## Finding the strain along [100] under uniaxial stress at which Cd4TeSe2S (Pmm2) reaches a chosen density

Here the aim is to adjust the strain along [100] under uniaxial stress until the density of Cd4TeSe2S (Pmm2) comes within 0.01 g/cm³ of 5.44 g/cm³. Each run is a calculation with r2SCAN in VASP 6.6.1. Only the settings -3, -1.5, 0, +1.5 and +3 % are available for the calculations.

The first run, at +3 %, gives 5.37 g/cm³. The value so far is too low. We know that stretching a crystal usually lowers its density, so the next setting to try is 0 %. It gives 5.41 g/cm³. The direction was correct, but the target has not yet been reached. Continuing to -1.5 %, we obtain 5.44 g/cm³. With this result the target is met within the tolerance. In total the search required three runs.